The task is to locate the pressure for which the change in volume per atom of Mg4As2O9 (P-3) equals -3.8 %, with a tolerance of 0.2 %. All runs use PBE in the unnamed code. Calculations are available only at 2, 4, 6 and 8 GPa, so the question can be answered only for these settings.

At 2 GPa, the initial calculation yields -1.3 %.

Because the opening run at the extreme end of the range already produced a value above the target, the search could move in one direction only. At 6 GPa the result was -3.7 %. In total two runs were needed, as this result falls within the tolerance.